Here the number of layers is varied until the minimum direct gap of MoTe2 (P6_3/mmc) comes to 1.528 eV, allowing 0.009 eV either way. Each run is a GLLB-SC calculation in GPAW. All structures used here come from an earlier relaxation with rev-vdW-DF2. The set of settings is fixed at 1, 2, 3 and 4 layers, and runs outside that set are not possible.

Starting at 3 layers, the calculation gives 1.466 eV.
The value is below the target. With only one point the direction is unknown, so I tried 2 layers next, which gives 1.524 eV.
That is within tolerance of the target, so the search stops here.